We seek, among 9 crystals of space group F-43m, a crystal with a formation energy of -1.4270 eV/atom. A deviation of 0.0600 eV/atom is accepted. Each candidate is calculated separately with PET-MAD-S 1.6, using UPET. The table below gives the mean nearest-neighbour distance of each candidate, taken from earlier calculations.

| candidate | mean nearest-neighbour distance (Å) |
|---|---|
| Mg2ZnTl | 3.0308 |
| In5CuS8 | 2.4708 |
| Na2CdGe | 3.0208 |
| Li2GaAu | 2.6759 |
| CsRbTlBiCl6 | 2.9940 |
| CsRbPdCl6 | 2.6151 |
| RbKAlAgF6 | 2.1070 |
| In5AgS8 | 2.5263 |
| In5AuS8 | 2.5162 |

We draw on earlier results for crystals of space group F-43m. In these, a larger mean nearest-neighbour distance usually comes with a higher formation energy. The search is guided accordingly.

We begin with RbKAlAgF6. The result is -3.0794 eV/atom.

Too low. We move to a larger mean nearest-neighbour distance and select CsRbPdCl6, with 2.6151 Å. There the value is -1.4473 eV/atom.

This is the crystal we were looking for.